Out of 15 crystals of space group P4/mmm, one with a volume per atom of 18.55 Å³ is wanted, within 1.00 Å³. The volume per atom of each candidate is calculated separately, with PBE in VASP.

The known mean atomic mass of all candidates is listed below.

| candidate | mean atomic mass (u) |
|---|---|
| Ca4Dy | 64.6 |
| Si2C3 | 18.4 |
| RuSb3 | 116.6 |
| SiB4C | 13.9 |
| Y2MgC2 | 45.2 |
| GaSe4 | 77.1 |
| Na | 23.0 |
| Al4B3Sb | 32.8 |
| Tm2I3 | 143.7 |
| Ta3AlN4 | 78.2 |
| In3Se | 105.9 |
| CrF | 35.5 |
| Al3O2 | 22.6 |
| ScCl | 40.2 |
| NaErBr4 | 85.0 |

Since earlier results for crystals of space group P4/mmm mostly pair a higher mean atomic mass with a larger volume per atom, the mean atomic mass of each candidate serves as a guide to its volume per atom.

Starting with Tm2I3, the calculated volume per atom is 57.22 Å³. That is too high. A candidate with a lower mean atomic mass is needed, so ScCl (40.2 u) comes next and gives 17.48 Å³. A linear estimate from the last two results places the target near a mean atomic mass of 43.0 u. The closest remaining candidate is Y2MgC2 (45.2 u), which gives 24.23 Å³. After three runs, the search ends without a match. The results so far, together with the rule that guided the search, place the wanted crystal at a mean atomic mass between 40.2 u and 45.2 u. None of the remaining candidates falls in that range. The closest result was that of ScCl, at 17.48 Å³.